The band gap of MgF2 (rutile) as a function of biaxial strain in the (001) plane

This brief looks for the biaxial strain in the (001) plane at which MgF2 (rutile) has a band gap of 7.03 eV, to within 0.01 eV. The calculations use PW91 and are run with GPAW 26.7.0. For reference, the available settings are -2, -1, 0, +1 and +2 %, and no others.

A first run is made at 0 %. The result is 6.96 eV.
The value is below the target, and a single run cannot tell the direction, so we try −2 % next. The result is 7.09 eV.
From the last two runs, a linear estimate gives roughly −1.1 %. The next run is at −1 %, the nearest available setting, with a result of 7.03 eV.
That is close enough to the target of 7.03 eV, and the search stops here.